Tuning the density of HfVO4 (Pc) by biaxial strain in the (010) plane

At which biaxial strain in the (010) plane does the density of HfVO4 (Pc) reach 7.768 g/cm³, within 0.010 g/cm³? We answered this with calculations using PBEsol in the unnamed plane-wave code. Calculations are available only at -1.5, -0.75, 0, +0.75 and +1.5 %, so the answer is limited to these settings.

Starting at 0 %, we obtain 7.790 g/cm³. So far the result is too high. Because stretching a crystal usually lowers its density, the search continued with +1.5 % and obtained 7.689 g/cm³.

Since the results at 0 % and +1.5 % bracket the target, the next run was at +0.75 %, in between. It gives 7.739 g/cm³. No setting meets the tolerance. The target of 7.768 g/cm³ lies between the results at the neighbouring settings 0 % and +0.75 %, but neither is close enough. The nearest is 0 %, with 7.790 g/cm³, and a straight line between the two results reaches the target at about +0.32 %.

All of these runs are collected in the following table in the order in which they were carried out.

| strain (%) | density (g/cm³) |
|---|---|
| 0 | 7.790 |
| 1.5 | 7.689 |
| 0.75 | 7.739 |